The target was a longitudinal speed of sound of 6.56 km/s, within 0.20 km/s, and the candidates were 14 crystals that contain tungsten. I calculated them one at a time with PBE in the unnamed plane-wave code. The table below lists the mean nearest-neighbour distance of each candidate, taken from earlier calculations.

```
candidate  structure  mean nearest-neighbour distance (Å)
HfWO4           Cmmm                               2.0420
WMoSi2Ge2       Cmmm                               2.6442
HfTi5W2C8       C2/m                               2.1725
TaVW2           P2/m                               2.7129
WSiAs         P4/nmm                               2.5787
WSi3C4          P3m1                               1.9125
TiVW2           P2/m                               2.6614
TaW6Mo          R-3m                               2.7620
WPb2          P6_422                               2.9943
NbCrW2P2        P4mm                               2.5307
W3MoO12        Im-3m                               1.9109
TaWMoN3           R3                               2.1985
Tl2WCl6        Fm-3m                               2.6401
CsLiWO4        F-43m                               2.0594
```

Earlier results for crystals that contain tungsten showed that those with a larger mean nearest-neighbour distance mostly had a lower longitudinal speed of sound, so I used that to guide the choice.

The first candidate was TiVW2, and its longitudinal speed of sound came out as 4.89 km/s.

Too low, so I moved to a smaller mean nearest-neighbour distance and tried TaWMoN3, whose mean nearest-neighbour distance is 2.1985 Å. The result was 6.72 km/s.

That was within the tolerance of the target, so this crystal was the one I was looking for.